The aim of this series of runs is to find the pressure at which the mean nearest-neighbour distance of Al2GaInSbAs3 (P2_1) reaches 2.44 Å, within 0.01 Å. Each run is a PET-MAD-S 1.6 calculation in UPET. The settings available for runs are 0, 1.5, 3, 4.5 and 6 GPa, and each run uses exactly one of them.

The initial run is made at 4.5 GPa and gives 2.46 Å.

The value so far was too high, and since pressure usually brings the atoms closer together, the search moved to 6 GPa, which gave 2.44 Å.

The result falls within the tolerance around the target 2.44 Å, which ended the search after two runs.